## Finding the biaxial strain in the (001) plane that gives B4SbAs3 (Cm) a target density

The goal is the biaxial strain in the (001) plane that brings the density of B4SbAs3 (Cm) to 5.89 g/cm³, within 0.01 g/cm³. We calculate with LDA in VASP 6.6.1. The data set contains runs at -3, -2, -1 and 0 % only.

The first run, at 0 %, gives 5.62 g/cm³. Because the value is too low and stretching a crystal usually lowers its density, the search chooses -1 % next. That run returns 5.71 g/cm³. A straight line through the last two runs reaches the target at about -3.0 %. The nearest available setting is -3 %, which gives 5.89 g/cm³. This value falls within the tolerance of the target, so the search ends here after three runs.

This table collects the runs described so far and keeps their order of execution.

<table>
<tr><th>strain (%)</th><th>density (g/cm³)</th></tr>
<tr><td>0</td><td>5.62</td></tr>
<tr><td>-1</td><td>5.71</td></tr>
<tr><td>-3</td><td>5.89</td></tr>
</table>